Which of 10 crystals that contain scandium has a longitudinal speed of sound of 8.187 km/s within 0.200 km/s? The longitudinal speed of sound is calculated with PET-OMAD-S in UPET, one candidate at a time.

Each candidate's mean atomic mass, already known, is listed in the table.

\begin{tabular}{lr}
\hline
candidate & mean atomic mass (u) \\
\hline
YScN2 (Pmmn) & 40.47 \\
Sc4InN5 (I4/m) & 36.47 \\
CsScSe2 (R-3m) & 83.95 \\
ScAlO3 (R3c) & 23.99 \\
Sc2Al3GaN6 (Cm) & 27.05 \\
YScSb2 (P4/mmm) & 94.35 \\
Y3ScNi4Bi4 (P-43m) & 115.20 \\
Y3ScS4 (Pm-3m) & 54.99 \\
ScTaO4 (P2/c) & 48.32 \\
YSc2AlN4 (P2/m) & 32.73 \\
\hline
\end{tabular}

Since earlier results for crystals that contain scandium show that a higher mean atomic mass mostly goes with a lower longitudinal speed of sound, the choice follows this trend.

The first candidate, Y3ScS4, gives 5.845 km/s.

Since the result is too low, we turn to a lower mean atomic mass and take Sc2Al3GaN6 (27.05 u). It gives 9.442 km/s.

The straight line through the last two results reaches the target near a mean atomic mass of 36.80 u. The nearest candidate left is Sc4InN5 (36.47 u), with 8.419 km/s.

From the last two results, a straight line suggests a mean atomic mass of about 38.61 u. YScN2, with 40.47 u, is nearest among the rest and gives 8.202 km/s.

This is the crystal sought, and the search ends.